Among 16 crystals that contain hafnium, the search looks for a minimum direct gap of 4.548 eV, allowing 0.100 eV. Each candidate is calculated separately with PBEsol in GPAW 26.7.0. Previous calculations provide the following formation energy for the candidates.

```json
[
  {"candidate": "HfWN2O2", "structure": "Pc", "formation energy (eV/atom)": -1.817},
  {"candidate": "Zr2HfSn3O9", "structure": "Cmmm", "formation energy (eV/atom)": -2.413},
  {"candidate": "Y2ZrHfO7", "structure": "Cm", "formation energy (eV/atom)": -3.513},
  {"candidate": "ZrHfPb2O6", "structure": "R3m", "formation energy (eV/atom)": -2.555},
  {"candidate": "BaHfAl2O6", "structure": "P2_1/m", "formation energy (eV/atom)": -2.865},
  {"candidate": "CaHfMoO6", "structure": "P312", "formation energy (eV/atom)": -2.768},
  {"candidate": "HfSi4C5", "structure": "P3m1", "formation energy (eV/atom)": -0.108},
  {"candidate": "HfGeO3", "structure": "cubic perovskite", "formation energy (eV/atom)": -2.137},
  {"candidate": "HfSiGeSnO8", "structure": "Pmmm", "formation energy (eV/atom)": -2.255},
  {"candidate": "Zr2HfTiO8", "structure": "I-42m", "formation energy (eV/atom)": -3.421},
  {"candidate": "HfTiSn2O6", "structure": "Amm2", "formation energy (eV/atom)": -2.426},
  {"candidate": "ZrHfGe2O8", "structure": "C222", "formation energy (eV/atom)": -2.533},
  {"candidate": "HfSi2GeO8", "structure": "I-4m2", "formation energy (eV/atom)": -2.516},
  {"candidate": "HfZn2PbO6", "structure": "R3", "formation energy (eV/atom)": -1.868},
  {"candidate": "ZrHfSe4", "structure": "I4_1/a", "formation energy (eV/atom)": -1.079},
  {"candidate": "Zr2HfTiO8", "structure": "I-4", "formation energy (eV/atom)": -3.416}
]
```

For crystals that contain hafnium, earlier results link a higher formation energy to a smaller minimum direct gap in most cases. Candidates are chosen with this in mind.

First, HfWN2O2 is calculated. Result: 1.151 eV. Below target, so the next candidate is Zr2HfTiO8 (I-42m), with a lower formation energy of -3.421 eV/atom. It gives 3.575 eV. The value is too low. The candidate Y2ZrHfO7 has a lower formation energy, -3.513 eV/atom, and its result is 4.485 eV. The crystal meets the criterion, so no further candidate is needed. Total: three runs.